Screening crystals that contain phosphorus for a specified maximum atomic spin moment

Which of these 9 crystals that contain phosphorus reaches a maximum atomic spin moment of 1.8 μB, within 0.2 μB? Candidates are calculated singly with PBEsol in FLEUR.

Start from density of states near the Fermi level, known for each candidate from earlier calculations.

```
candidate,structure,DOS within 0.2 eV of the Fermi level (states/eV per atom)
Ni2PCl,P3m1,0.92
CsMn2P2,I4/mmm,0.66
EuZn2AsP,P3m1,0.50
GdP,rock salt,0.11
SmPTe,P4/nmm,3.48
SrMn2P2,P-3m1,0.69
Fe2PI,R-3m,0.95
MnNiP,P-62m,0.61
Mn2PCl,R-3m,0.65
```

Earlier results for crystals that contain phosphorus show density of states near the Fermi level and maximum atomic spin moment mostly moving in opposite directions: a higher density of states near the Fermi level, a smaller maximum atomic spin moment. The next candidate is chosen accordingly. We start with Fe2PI: 1.0 μB. The result is below the target, so we move to a lower density of states near the Fermi level and take Mn2PCl, at 0.65 states/eV per atom. Result: 2.7 μB. Linear estimate from the last two results: a density of states near the Fermi level of about 0.81 states/eV per atom. The closest remaining candidate is Ni2PCl, at 0.92 states/eV per atom. It gives 0.5 μB. A straight line through the last two results puts the target at a density of states near the Fermi level of about 0.76 states/eV per atom. Of the crystals left, SrMn2P2 comes nearest (0.69 states/eV per atom), and it gives 1.8 μB. This crystal meets the tolerance and ends the search.